## On the strain along [0001] under uniaxial stress required for a chosen volume per atom in HfTi3AlN3 (P-3m1)

The aim is to find the strain along [0001] under uniaxial stress that brings the volume per atom of HfTi3AlN3 (P-3m1) to 11.641 Å³ with a tolerance of 0.010 Å³. Calculations are carried out at the LDA level in VASP. No settings other than 0, +1.2, +2.4 and +3.6 % were included in the calculations.

An initial run at 0 % yields 11.408 Å³. The result to date is too low. It is established that stretching a crystal usually gives it more volume, so the search continues with +1.2 %, for which a value of 11.486 Å³ is obtained. A linear estimate based on the last two runs places the target near +3.6 %. The closest setting available is +3.6 %, which yields 11.641 Å³. As this matches 11.641 Å³ within the tolerance, the procedure is complete after three runs.